Search over biaxial strain in the (001) plane for the target strain normal to the plane of FePO4 (Cmcm)

Objective: find the biaxial strain in the (001) plane at which the strain normal to the plane of FePO4 (Cmcm) reaches -1.313 %, within 0.200 %. Method: PET-OMat-S calculations in UPET. Calculations can be carried out for -2, -1, +1 and +2 % only, and at no other setting.

Run 1 at -2 %: 1.606 %.

A crystal that is stretched in a plane usually gets thinner across it. With the value too high, this points to -1 % as the next setting. Result: 0.777 %.

Continuing in the same direction, the run at +2 % gives -1.439 %.

The target of -1.313 % is met within tolerance, and the search stops here.

Interpolating between the runs places the exact value of -1.313 % near +1.83 %.